### Screening films with (110) faces for a target ionisation energy

Which of 17 films with (110) faces has an ionisation energy of 3.37 eV, within 0.20 eV? The ionisation energy is calculated with r2SCAN in GPAW, one candidate at a time. All crystal structures had first been relaxed with PBEsol. Earlier calculations give the following band gap for the candidates.

| candidate | crystal structure | film | band gap (eV) |
|---|---|---|---|
| Cs2PdF6(110) | Fm-3m | 9.5 Å | 2.564 |
| SrCaPBr(110) | P4/mmm | 6.1 Å | 1.299 |
| RbBr(110) | rock salt | 14.5 Å | 4.520 |
| Ca2ZnN2(110) | I4/mmm | 10.0 Å | 1.249 |
| GaAs(110) | zinc blende | 4.0 Å | 1.875 |
| GeSe2(110) | I-42d | 14.3 Å | 1.642 |
| InN(110) | zinc blende | 7.1 Å | 0.815 |
| In2Tl3I5(110) | – | 15 Å, In at the surface | 1.207 |
| YScN2(110) | P4/mmm | 11.7 Å | 0.386 |
| Cs2HfCl6(110) | Fm-3m | 10.9 Å | 4.538 |
| Ti3Sn3Se2S10(110) | – | 8 Å, Se at the surface | 0.794 |
| Hf3Sn3Te2S10(110) | – | 8 Å, Te at the surface | 0.523 |
| Cd2TeS(110) | – | 9 Å, S at the surface | 1.428 |
| TiC(110) | zinc blende | 8.3 Å | 0.269 |
| LiAlH4(110) | P-43m | 11.3 Å | 4.338 |
| HfSnS4(110) | – | 8 Å, S at the surface | 1.192 |
| Cd2TeSe(110) | – | 9 Å, Se at the surface | 1.595 |

Guide for films with (110) faces, from earlier results: a larger band gap mostly comes with a higher ionisation energy.

The search starts with SrCaPBr(110), which gives 3.65 eV. Above the target. A smaller band gap is tried with HfSnS4(110) (1.192 eV), which gives 6.40 eV. The result for HfSnS4(110) moved away from the target, against the rule of thumb. Band gap is not all that counts. The search goes on. Since the result exceeds the target, the next choice is TiC(110), whose band gap of 0.269 eV is smaller. It yields 3.54 eV. This is the crystal the search was for, and no further candidate is checked.